Finding the pressure that gives Ba2Zr3PbO9 (P4/mmm) a chosen volume per atom

At which pressure does the volume per atom of Ba2Zr3PbO9 (P4/mmm) reach 14.482 Å³, to within 0.040 Å³? We answer this with PET-MAD-S 1.6 calculations in UPET. We can run the calculations at 0, 2.5, 5, 7.5 and 10 GPa, and at no other settings.

At 0 GPa, the first result is 14.683 Å³.

Our value is too high. It is known that pressure lowers the volume per atom. Following that, we try 2.5 GPa and obtain 14.462 Å³. That is close enough to the target of 14.482 Å³, and the search stops.